### Identifying a crystal with a specified ionisation energy among single layers

Among 11 single layers, we searched for one with an ionisation energy of 5.12 eV to within 0.07 eV. Each candidate was calculated in turn with PBEsol as implemented in VASP 6.6.1. Before these calculations, the structures were relaxed with PBE+D3(BJ), which is a different method. Previous calculations give the band gap of all candidates. They are summarised in the table that follows.

\begin{tabular}{lr}
\hline
candidate & band gap (eV) \\
\hline
ZrV2H2O6 & 2.7 \\
ZrHf2S6 & 1.1 \\
CdI2 & 2.4 \\
GaSe & 2.0 \\
BiSbTe2Se & 0.7 \\
CrGeTe3 & 0.2 \\
WS2 & 1.9 \\
TiPbBr6 & 1.5 \\
GeP & 1.6 \\
MoS2 & 1.8 \\
P & 0.7 \\
\hline
\end{tabular}

In earlier results for single layers, crystals whose band gap is larger mostly have a higher ionisation energy. We rely on this trend when selecting candidates.

1. GaSe was calculated first and gave an ionisation energy of 5.88 eV.
2. To lower the result, the next candidate needed a smaller band gap. TiPbBr6, with 1.5 eV, gave 6.78 eV.
3. The value for TiPbBr6 moved away from the target, which the rule of thumb did not predict. Other factors besides the band gap are involved. Since the value was above the target, we chose a crystal with a smaller band gap. The choice was CrGeTe3, at 0.2 eV, which gave 4.84 eV.
4. The value was too low. The next candidate, BiSbTe2Se, has a larger band gap of 0.7 eV, and it gave 5.12 eV.

It is therefore the crystal that was looked for. The search required four runs.